Using SIESTA 5.4.2 with PBEsol, the workflow calculates the band gap of 9 crystals that contain lead one by one until it finds a value of 2.54 eV, within 0.07 eV. The structures used here were relaxed beforehand with HSE06, a separate method from the one used for the properties. The mean atomic mass of every candidate is already known and is listed in the table below.

| candidate | mean atomic mass (u) |
|---|---|
| Sn2Pb3Se5 (R-3m) | 125.4 |
| Cs3RbPb4Br12 (Im-3m) | 113.6 |
| RbPbBr3 (cubic perovskite) | 106.5 |
| Ba3PbO4 (Amm2) | 85.4 |
| CsRbPb2Br6 (P4/mmm) | 111.2 |
| Ge3PbTe4 (Pm) | 116.9 |
| Sn2Pb3S5 (R-3m) | 101.9 |
| CsPbBr3 (cubic perovskite) | 116.0 |
| ScTaPb2O6 (Fm-3m) | 73.6 |

The choice is guided by earlier results for crystals that contain lead, where the band gap is mostly smaller when the mean atomic mass is higher.

1. Starting the search, Ba3PbO4 is calculated first and gives 1.79 eV.
2. With the last result too low, ScTaPb2O6 is chosen next for its lower mean atomic mass of 73.6 u. Its calculation gives 2.51 eV.

The result matches the target of 2.54 eV within the tolerance, so the search stops with this crystal.